At what strain along [001] under uniaxial stress does the volume per atom of In (I4/mmm) reach 24.96 Å³, to within 0.01 Å³? We answer this with TM calculations in VASP. Calculations are available only at 0, +1, +2 and +3 %, so the answer has to be one of these settings.

The search opens with a run at +3 %, which gives 25.21 Å³. At present the result is too high. We know that stretching a crystal usually gives it more volume, and this points towards +1 %. That setting gives 25.06 Å³. Drawing a straight line through the last two results, we expect the target near -0.3 %. We therefore run at 0 %, the closest available setting, and obtain 24.96 Å³. That is close enough to 24.96 Å³, and the search stops after three runs.